**Screening crystals of space group Pm-3m that contain tungsten for a chosen density**

I looked among 11 crystals of space group Pm-3m that contain tungsten for a density of 16.9 g/cm³, within 0.4 g/cm³. The density was calculated for one candidate after another, with PBE in the unnamed plane-wave code. The table below gives the known mean atomic mass of every candidate.

\begin{tabular}{lr}
\hline
candidate & mean atomic mass (u) \\
\hline
Ca3WN4 & 45 \\
WSe4 & 100 \\
WC4 & 46 \\
Ag4W3 & 140 \\
W & 184 \\
Sc6WS & 61 \\
W3N4 & 87 \\
Ag3WS4 & 79 \\
InW4 & 170 \\
W3MoB & 132 \\
Ba2W3 & 165 \\
\hline
\end{tabular}

Among crystals of space group Pm-3m that contain tungsten, earlier results show that those with a higher mean atomic mass mostly have a higher density. I used this to guide the choice.

A first run for WSe4 gives 7.0 g/cm³. Since the result is too low, the next candidate has a higher mean atomic mass. I chose InW4 (170 u), which gives 12.8 g/cm³. Too low, so I looked for a higher mean atomic mass and took W (184 u). The result is 16.6 g/cm³. I therefore take this crystal as the answer to the search, after three runs in total.